**Which thickness of a film with (001) faces gives LaBiO4 (C2/c) the minimum direct gap we want?**

The goal is to find the thickness of a film with (001) faces that brings the minimum direct gap of LaBiO4 (C2/c) to 1.04 eV, with a tolerance of 0.02 eV. Each run is an LDA calculation in FLEUR MaX-R8.1. All calculations start from structures relaxed beforehand with HSE06. The available runs cover 4.1, 6.2, 8.3 and 10.3 Å, and no other settings.

The first run, at 8.3 Å, gives 0.97 eV. The value lies below the target, and one run alone does not show the direction. So we also calculate at 10.3 Å and get 0.89 eV. The result moved away from the target, so we switch sides and calculate at 4.1 Å. It gives 1.28 eV. We know the target lies between the results at 4.1 Å and 8.3 Å. So we calculate at 6.2 Å, between these two, and obtain 1.05 eV. This lies within the tolerance of the target, so no further runs are needed.